Let's find, for GaP (zinc blende), the biaxial strain in the (001) plane at which the strain normal to the plane is 0.82 %, allowing 0.09 % either way. The calculations are done with PBEsol in Quantum ESPRESSO 7.5. The runs available to us cover -1, -0.5, +0.5 and +1 %, and nothing in between.

We start at -0.5 % and get 0.40 %. So far the result is too low. We know that a crystal that is stretched in a plane usually gets thinner across it. That points us to -1 %, which comes out at 0.86 %.

Here the result is inside the tolerance, and the search is done after two runs. Between the runs, an interpolation puts exactly 0.82 % at about -0.957 %.